The aim here is a minimum direct gap of 2.46 eV for AlAs (wurtzite), to within 0.01 eV, by adjusting the shear strain between [0001] and [11-20]. Each trial is a calculation with HSE06@PBE in GPAW 26.7.0. The atomic positions and cell shapes come from an earlier relaxation with PBEsol, a different method from the one used for the values themselves. Only the following settings can be computed: 0, +1.5, +3 and +4.5 %.

At 0 %, the starting point, the result is 2.51 eV. The first run already used a setting at one end of the available range, and its result came out too high. That leaves only settings on one side to try, so the next run uses +3 %. It gives 2.46 eV. This is close enough to the target of 2.46 eV, so the search stops after two runs.